# Tuning the mean nearest-neighbour distance of MoTe2 (single layer) by biaxial strain in its plane

We want the biaxial strain in its plane that brings the mean nearest-neighbour distance of MoTe2 (single layer) to 2.7162 Å, give or take 0.0010 Å. Calculations with Stillinger-Weber, run in LAMMPS 22 Jul 2025, are used to find it. Runs can only be done at -1, -0.5, 0, +0.5 and +1 %. Nothing in between is available.

First run at +1 %: 2.7450 Å. 0 % was chosen next because stretching a crystal usually moves its atoms apart and the last value was too high. It comes out at 2.7312 Å. Drawing a straight line through the last two points puts the target near -1.09 %. We run the nearest available setting, -1 %, and get 2.7167 Å. That is near enough to 2.7162 Å. Search finished after three runs.